The aim is to find the biaxial strain in the (010) plane at which the volume per atom of SnO (Pmn2_1) reaches 18.7 Å³, within 0.1 Å³. This is determined by calculations with r2SCAN+rVV10 in the unnamed code. The set of admissible settings is restricted to -3, -2, -1 and 0 %.

At 0 %, the starting point, the calculation returns 19.0 Å³. With the value too high, the relation that stretching a crystal usually gives it more volume determines the side on which to continue. The run at −1 % returns 18.7 Å³. The target is met at −1 %, where the value is 18.7 Å³. This concludes the search after two runs.